The task: find the biaxial strain in the (001) plane at which the strain normal to the plane of NbIr2RuO8 (Cmm2) comes to -0.4 %, within 0.1 %. The runs use PBEsol in VASP. We may pick from -1, -0.5, +0.5 and +1 %. No other setting can be run.

The first run, at +1 %, gives -1.0 %. Here the result is too low. It is known that a crystal that is stretched in a plane usually gets thinner across it. Following this, we try +0.5 %. It yields -0.5 %. The result matches -0.4 % within the tolerance. We stop here.